Which of 12 crystals that contain aluminium comes to a minimum direct gap of 1.0 eV, within 0.1 eV, is found by calculating the candidates one after another with LDA in CP2K 2026.2.

For each of the candidates, the mean nearest-neighbour distance is known from previous calculations:

```
candidate      structure  mean nearest-neighbour distance (Å)
AlBAs2               R3m                                2.160
AlGa2In3Se3S3         Cm                                2.465
Al5Sb3As2           Imm2                                2.507
AlGaB2N4            P3m1                                1.637
Al5GaP6             P3m1                                2.348
AlInO3          P6_3/mmc                                1.924
Al7Sb3As4            R3m                                2.489
AlBPN                R3m                                1.754
Al4Sb3As             R3m                                2.563
ScAl2InN4            I-4                                1.941
Al4Sb2AsP            R3m                                2.472
Y2AlGaN4            P2/m                                2.194
```

For crystals that contain aluminium, earlier results suggest a useful rule: where the mean nearest-neighbour distance is larger, the minimum direct gap is mostly smaller. This helps decide which candidate to try.

We start with ScAl2InN4. Its minimum direct gap is 3.0 eV.

Too high, so we move to a larger mean nearest-neighbour distance. The choice is Al7Sb3As4, whose mean nearest-neighbour distance is 2.489 Å, and its result is 0.7 eV.

Following a straight line through the latest pair of results gives a mean nearest-neighbour distance of about 2.418 Å. At 2.465 Å, AlGa2In3Se3S3 is the closest candidate left, and it gives 0.6 eV.

Contrary to what the mean nearest-neighbour distance suggested, AlGa2In3Se3S3 takes the result further from the target. The rule of thumb has its limits, and we carry on. To bring the value up toward the target, we take Y2AlGaN4, with a smaller mean nearest-neighbour distance of 2.194 Å. Its result is 1.0 eV.

This is close enough to the target of 1.0 eV, so this crystal is the one the search was looking for, found after four runs.